The goal was to identify which of 14 crystals of space group Pn-3m has a density of 10.36 g/cm³ to within 0.30 g/cm³. For this purpose, the density was calculated with PET-OMAD-S in UPET 0.3.1, one candidate after another.

The table below gives the known mean atomic mass for every candidate.

```
candidate	mean atomic mass (u)
Al3GaAu2	90.77
Ca3MgGe2	48.30
Cd3Sb2	116.15
Zn3Sb2	87.93
Hg3Sb2	169.06
NaLi3Te2	49.84
NaLi3O2	12.63
Li2O	9.96
Cu2Se	68.69
Hg2O	139.06
Ag2S	82.60
In2O	81.88
Mg3Sb2	63.29
GeC2N4	21.81
```

Earlier results for crystals of space group Pn-3m link a higher mean atomic mass to a higher density in most cases, and this tendency served as a guide in choosing among them.

1. The search started with GeC2N4, whose density comes out as 1.56 g/cm³.
2. This is below the target, so we turned to a crystal with a higher mean atomic mass, namely Hg2O (139.06 u), which gives 10.51 g/cm³.

Its value matches the target of 10.36 g/cm³ within the tolerance, so this is the crystal that was sought.